## Search over strain along [001] under uniaxial stress for a chosen minimum direct gap of Zr2HfTiO8 (C222)

Search over strain along [001] under uniaxial stress for Zr2HfTiO8 (C222): the minimum direct gap should come to 5.349 eV within 0.004 eV. Calculations: PBEsol0, VASP 6.6.1. Geometry relaxation was done separately, with PBEsol. The available settings are -1.6, -0.8, 0, +0.8 and +1.6 %, and no runs can be made at other values.

Starting at 0 %, the result is 5.314 eV.
This is too low, but one point gives no direction. Trying +0.8 %, which gives 5.287 eV.
A straight line through the last two runs reaches the target at about -1.04 %. Nearest available setting: -0.8 %, giving 5.340 eV.
Right direction, not far enough. Next at -1.6 %: 5.362 eV.
Result of the search: no suitable setting. The neighbouring settings -1.6 % and -0.8 % give results on either side of 5.349 eV, both outside the tolerance. -0.8 % comes closest, with 5.340 eV. On a straight line between the two results, 5.349 eV is reached at about -1.13 %.